Finding a crystal with a wanted minimum direct gap among crystals that contain bromine

A minimum direct gap of 5.4 eV, within 0.2 eV, is wanted from one of 10 crystals that contain bromine. Calculations with r2SCAN in the unnamed plane-wave code test the candidates one after another. The geometries come from an earlier relaxation with PBE.

The candidates and their known mean atomic mass are as follows.

```
candidate	mean atomic mass (u)
CsGaBrF2 (Imm2)	64
NaLiBrCl (R3m)	36
Pb2BrClF2 (P4mm)	95
CuAg3Br4 (R-3m)	88
KBrO3 (R3m)	33
CsAlBrF2 (Imm2)	56
Cs2SnI3Br3 (Fmm2)	112
Mn2BiBr (P-6m2)	100
Ca2BiBr (P-6m2)	92
CsInBrF2 (Imm2)	73
```

Earlier results for crystals that contain bromine link the two properties: a higher mean atomic mass usually means a smaller minimum direct gap. We use this to choose.

CsGaBrF2 is tried first. Its minimum direct gap is 3.6 eV. This lies below the target. We move to a lower mean atomic mass and pick NaLiBrCl (36 u). It gives 5.3 eV. So this crystal is the one. The search took two runs.